# Finding a crystal with a chosen maximum zone-centre phonon frequency without LO shift among crystals that contain lanthanum

This search goes through 12 crystals that contain lanthanum to find one with a maximum zone-centre phonon frequency without LO shift of 301.0 cm⁻¹ within 20.0 cm⁻¹. The calculations use SevenNet-0 in SevenNet 0.13.0, one crystal at a time.

The following table lists the bulk modulus of each candidate, taken from earlier calculations.

\begin{tabular}{lr}
\hline
candidate & bulk modulus (GPa) \\
\hline
La2AlGaO6 (C2/m) & 164.79 \\
La2TiBiO6 (R3) & 64.89 \\
LaGa2BiO6 (P4/mmm) & 174.06 \\
LaScTa2O8 (Cm) & 88.03 \\
LaSbO4 (Cmc2\_1) & 124.74 \\
Ca2LaSiP (P4mm) & 35.14 \\
LaAl2BiO6 (P-3m1) & 155.90 \\
LaLuSi2O7 (C2) & 127.42 \\
KLaZr2O6 (Pmm2) & 126.76 \\
La4SeSO4 (P2/m) & 88.44 \\
LaZnGa (P-6m2) & 52.57 \\
NaLaTi2O6 (Fm-3m) & 176.37 \\
\hline
\end{tabular}

In earlier results for crystals that contain lanthanum, crystals with a higher bulk modulus were mostly found to have a higher maximum zone-centre phonon frequency without LO shift. This is taken into account when selecting the next candidate.

The first candidate is NaLaTi2O6, and its maximum zone-centre phonon frequency without LO shift comes out as 828.2 cm⁻¹.

That is above the target, so we choose La2TiBiO6, whose bulk modulus of 64.89 GPa is lower. It gives 579.6 cm⁻¹.

Since the value is too high, the next candidate is Ca2LaSiP, with a lower bulk modulus of 35.14 GPa. Its result is 300.4 cm⁻¹.

The search is complete after three runs, with this crystal as the result.